Goal: find, among 12 crystals that contain lanthanum, one with a density of states near the Fermi level of 0.433 states/eV per atom (±0.030 states/eV per atom). Each candidate is calculated in turn with PBEsol in Quantum ESPRESSO.

The volume per atom of every candidate is already known from previous calculations:

| candidate | structure | volume per atom (Å³) |
|---|---|---|
| LaH2 | rutile | 15.86 |
| LaNi2Si | R-3m | 16.94 |
| LaGaPb | P6_3/mmc | 26.71 |
| La2PtSnO6 | R-3 | 13.60 |
| La2HfMnO6 | P4/mmm | 12.62 |
| La2HgGeO6 | P4/mmm | 13.54 |
| La3YN | Pm-3m | 27.04 |
| LaCu2Si2 | I4/mmm | 16.56 |
| Ca3La3Sn2 | Pmmm | 30.61 |
| BaLi4La | F-43m | 28.62 |
| LaAl2Ni | Cmmm | 19.82 |
| La2AlRuO6 | P4/mmm | 11.45 |

For crystals that contain lanthanum, previous calculations show volume per atom and density of states near the Fermi level mostly rising together: a larger volume per atom, a higher density of states near the Fermi level. The choice follows from that. First up: BaLi4La, giving 1.131 states/eV per atom. Too high. A smaller volume per atom should help, so La2PtSnO6 (13.60 Å³) comes next and yields 0.428 states/eV per atom. So this one matches 0.433 states/eV per atom, and the search ends here.